Which of 10 crystals that contain magnesium has a width of the top valence band of 2.52 eV, within 0.08 eV? The width of the top valence band is calculated with PBEsol in the unnamed code for one candidate at a time.

The shortest interatomic distance of the candidates, as obtained in earlier calculations, is summarised in the following table.

| candidate | structure | shortest distance (Å) |
|---|---|---|
| MgSnO3 | R-3 | 2.039 |
| Mg2FeH6 | Fm-3m | 1.550 |
| MgSe | rock salt | 2.725 |
| MgS | rock salt | 2.591 |
| MgF2 | Pa-3 | 2.023 |
| MgF2 | rutile | 1.990 |
| MgO | rock salt | 2.107 |
| Mg2Ge | antifluorite | 2.756 |
| MgO | P6_3/mmc | 2.017 |
| Mg2NbN3 | C2/c | 1.915 |

Earlier results for crystals that contain magnesium show that those with a larger shortest interatomic distance mostly have a larger width of the top valence band. This guides the choice of candidates.

For MgO (P6_3/mmc), the first candidate, the calculation gives 1.28 eV.

This result is too low, so the next candidate has a larger shortest interatomic distance: MgS, with 2.591 Å. It gives 2.43 eV.

From a linear estimate, the target corresponds to a shortest interatomic distance of about 2.636 Å. The search continues with MgSe, whose shortest interatomic distance of 2.725 Å is nearest, and obtains 2.57 eV.

MgSe meets the target with 2.57 eV, after three runs.